### Crystals that contain indium: search for a prescribed minimum direct gap

This section describes a search among 12 crystals that contain indium for one whose minimum direct gap equals 0.445 eV, within 0.090 eV. Each candidate is calculated individually with PBEsol in ABINIT 10.8.3. The following table gives the formation energy of each candidate, taken from previous calculations.

```
candidate	formation energy (eV/atom)
CuInS2 (P6_3/mmc)	-0.376
ScInN2 (R-3m)	-0.949
Y2GaInO6 (R3)	-2.619
SrInAs (P3m1)	-0.697
ScGa2InO6 (R3)	-2.242
ScInN2 (C2/m)	-0.924
Na2ScInO4 (P-3m1)	-2.040
Sc2GaInN4 (C2/m)	-1.012
ScAlIn2N4 (Cmmm)	-0.655
AlGaIn4N6 (P3)	-0.327
Sc2GaInO6 (R3)	-2.662
AlInO3 (R3c)	-2.321
```

Previous calculations on crystals that contain indium show a tendency for the minimum direct gap to be smaller when the formation energy is higher. This tendency informs the choice of the next candidate. Sc2GaInN4 is taken as the first candidate. The calculated minimum direct gap is 1.825 eV. Since the result exceeds the target, the next candidate should have a higher formation energy. AlGaIn4N6, at −0.327 eV/atom, is selected and yields 0.452 eV. With this result the search is complete after two runs. The crystal matches 0.445 eV within the tolerance.